The question here is the biaxial strain in the (001) plane at which NaFeO2 (C2/m) attains an in-plane stress of -5.2 GPa, within 0.5 GPa, and it is answered by calculations with PET-OMat-S in UPET 0.3.1. Runs could be performed at -1.5, -0.75, +0.75 and +1.5 % and at no other settings.

To begin with, a run at +0.75 % gives 2.3 GPa.

Here the value was too high, and more stretching needs more tensile stress. The next setting chosen on that basis was -1.5 %, giving -4.9 GPa.

With -4.9 GPa at -1.5 %, the search ends after two runs.